To identify which of 11 crystals of three elements reaches a minimum direct gap of 0.727 eV, within 0.100 eV, the candidates are calculated in turn with PBEsol in Quantum ESPRESSO 7.5. For each candidate, the formation energy from earlier calculations is shown in the table.

| candidate | formation energy (eV/atom) |
|---|---|
| HfSnS4 (I-4) | -0.748 |
| NaNbSe3 (R3c) | -0.706 |
| Ga4As3P (Pmm2) | -0.329 |
| SbAsO4 (I4_1/a) | -1.241 |
| CaIF (P4/nmm) | -2.916 |
| ZnCdSe2 (P6_3mc) | -0.583 |
| Rb4TiSe4 (P-43m) | -1.165 |
| Si3SnO8 (P-4) | -2.469 |
| ZrSiO4 (P2_1/m) | -3.059 |
| Ba3MoO6 (C2/m) | -2.631 |
| Pb5TeS4 (I-4m2) | -0.257 |

Earlier results for crystals of three elements indicate that a higher formation energy mostly comes with a smaller minimum direct gap, and the candidates are chosen with this in mind.

The first candidate is ZnCdSe2, for which a minimum direct gap of 0.604 eV is obtained. As the value is too low, NaNbSe3 is calculated next, its formation energy being lower at -0.706 eV/atom. The result is 0.652 eV. The crystal sought is thus found after two runs.